The task: find one of 8 crystals of space group P6/mmm whose Young's modulus is 365 GPa, within 20 GPa. We calculate candidates one by one with r2SCAN in GPAW. For each candidate, earlier calculations provide the formation energy. We list these values below.

| candidate | formation energy (eV/atom) |
|---|---|
| ScB2 | -0.912 |
| HfB2 | -1.065 |
| Li2Pt | -0.547 |
| YB2 | -0.644 |
| SrGa2 | -0.589 |
| MoB2 | -0.274 |
| NbB2 | -0.757 |
| VB2 | -0.751 |

Earlier data on crystals of space group P6/mmm show a trend. Those with a higher formation energy mostly have a lower Young's modulus. We let this trend guide the search. We start with SrGa2. The result is 86 GPa. This is too low. So we pick a crystal with a lower formation energy: ScB2, with -0.912 eV/atom. It gives 449 GPa. A straight line through the last two results puts the target at a formation energy of about -0.837 eV/atom. NbB2 comes nearest among those left, with -0.757 eV/atom. It gives 514 GPa. Against expectation, NbB2 takes us further from the target. Other factors besides the formation energy matter. We keep searching. We need a lower value, so we move to a higher formation energy. YB2 has -0.644 eV/atom and gives 360 GPa. So this crystal is the one we want. The search ends.